The task is to find, among 11 crystals of space group R-3m that contain molybdenum, a crystal whose formation energy is 0.414 eV/atom, allowing a deviation of 0.040 eV/atom. We calculate the candidates one after another with PBEsol in Quantum ESPRESSO 7.5.

The following table gives the mean nearest-neighbour distance for every candidate. These values were obtained in earlier calculations.

| candidate | mean nearest-neighbour distance (Å) |
|---|---|
| Ta2MoB6 | 1.969 |
| LiMoO2 | 2.062 |
| TiMo2B6 | 1.941 |
| Mo2As2O | 2.108 |
| Nb2MoB6 | 1.967 |
| V2MoB6 | 1.923 |
| WMo | 2.696 |
| WMoN2 | 2.154 |
| Zr2Mo2C3N | 2.212 |
| W4Mo | 2.725 |
| Ti2MoB6 | 1.948 |

To choose among the candidates, we can draw on earlier results for crystals of space group R-3m that contain molybdenum. In these, crystals with a larger mean nearest-neighbour distance mostly have a higher formation energy.

A first calculation is made for TiMo2B6. The result is -0.634 eV/atom.

This is too low, so we next choose a crystal with a larger mean nearest-neighbour distance: Zr2Mo2C3N, whose mean nearest-neighbour distance is 2.212 Å. It gives -0.533 eV/atom.

We are below the target, so we look for a larger mean nearest-neighbour distance. The choice falls on WMo, with 2.696 Å, which gives 0.400 eV/atom.

This is the crystal we were looking for, and the search ends here after three runs.